We have 12 crystals of space group P4/nmm and want one whose density is 7.8 g/cm³, give or take 0.2 g/cm³. We calculate the density for one candidate after another with r2SCAN in the unnamed code.

We already know the mean atomic mass of every candidate, so we list it here:

```
candidate   mean atomic mass (u)
LuNiBC                     64.12
ZrWN                       96.36
KMgP                       31.46
ZrInN2                     58.51
Ag2AuPdSn2                126.09
LaZnSbO                    85.51
HfTaC2                     95.87
Cr4AlGa                    50.78
YTiGa                      68.83
ZrRuN                      68.77
CuHgAs                    113.02
ZrTiCu                     67.55
```

For crystals of space group P4/nmm, earlier results tell us something useful: when the mean atomic mass is higher, the density is mostly higher too. So we let the mean atomic mass steer the search.

1. The first candidate is CuHgAs, which gives 10.1 g/cm³.
2. That is too high, so we pick a crystal with a lower mean atomic mass: HfTaC2, at 95.87 u, which gives 13.6 g/cm³.
3. The result for HfTaC2 moves away from the target, against the rule of thumb, so mean atomic mass is not all that matters. We keep searching. Since we're above the target, we try Cr4AlGa, with its lower mean atomic mass of 50.78 u. It gives 6.9 g/cm³.
4. A straight line through the last two results aims at a mean atomic mass near 56.84 u. So we run ZrInN2, whose mean atomic mass of 58.51 u is the closest left, and get 7.8 g/cm³.

So this is the crystal we are looking for, and we stop after four runs.